Calculations with PBEsol in CP2K are used to find the biaxial strain in the (11-20) plane at which ZnSnO3 (R3c) has a volume per atom of 11.80 Å³. A deviation of up to 0.02 Å³ is accepted. The search is limited to the settings 0, +1, +2 and +3 %, since runs are possible there and nowhere else.

The first setting is 0 %, and it gives 11.68 Å³. The current result is too low, and stretching a crystal usually gives it more volume. The search therefore continues with +1 %, which gives 11.81 Å³. This result is close enough to the target, so no further run is needed.